Among 16 crystals of space group C2/m, one with a mean nearest-neighbour distance of 1.9789 Å (tolerance 0.0300 Å) is sought. Each candidate is calculated in turn at the PW91 level in SIESTA. The mean atomic mass of each candidate is already known and is listed below.

\begin{tabular}{lr}
\hline
candidate & mean atomic mass (u) \\
\hline
Lu2O3 & 80 \\
Ta2Br & 147 \\
ZrNb5C6 & 52 \\
Ta2Cl & 132 \\
Cd6Se5S & 92 \\
ZrHfV4N6 & 46 \\
ScAlSb2O6 & 41 \\
ZrTaAlC3 & 56 \\
AgIrRu2 & 126 \\
Li2Al3AuO6 & 32 \\
Cd2SeS & 84 \\
Ta2I & 163 \\
LiNbO3 & 30 \\
Ba2SO5 & 48 \\
ScInO3 & 42 \\
CuAu3Sn4 & 141 \\
\hline
\end{tabular}

Among crystals of space group C2/m, a higher mean atomic mass has mostly been found together with a larger mean nearest-neighbour distance in earlier results. This trend is used to select candidates.

1. First run: Ta2Br, with a mean nearest-neighbour distance of 2.7066 Å.
2. Above target. Next is ZrTaAlC3, with a lower mean atomic mass (56 u). Result: 2.2203 Å.
3. Since the value is above the target, LiNbO3 is chosen next for its lower mean atomic mass of 30 u. It yields 1.9891 Å.

With this result the target of 1.9789 Å is met. This is the crystal sought.